At which strain along [111] under uniaxial stress does the density of Sn (diamond) reach 5.61 g/cm³, within 0.01 g/cm³? You answer this with PBEsol calculations in the unnamed code. For this task, you pick your runs from -2, -1, 0, +1 and +2 % and from nothing else.

Run one uses 0 % and returns 5.64 g/cm³. So far the result is too high. We know that stretching a crystal usually lowers its density. This tells us which side to search, and the next run uses +1 %, which gives 5.61 g/cm³. With this result the search is complete.